# Biaxial strain in the (0001) plane as a means of setting the volume per atom of LiGaS2 (P-3m1)

Using GPAW 26.7.0 and PBE, a series of runs was performed on LiGaS2 (P-3m1) to locate the biaxial strain in the (0001) plane at which its volume per atom equals 16.083 Å³ within 0.080 Å³. The setting may take the values -3, -1.5, 0, +1.5 and +3 % and no others.

Starting at 0 %, the calculation returns 16.832 Å³. The result up to this point is too high. Given that stretching a crystal usually gives it more volume, the setting -3 % is taken next, and it gives 16.038 Å³. The result is within the tolerance, so no further runs are needed. The search required two runs in total. If the results are interpolated, the exact value of 16.083 Å³ is expected at about -2.83 %.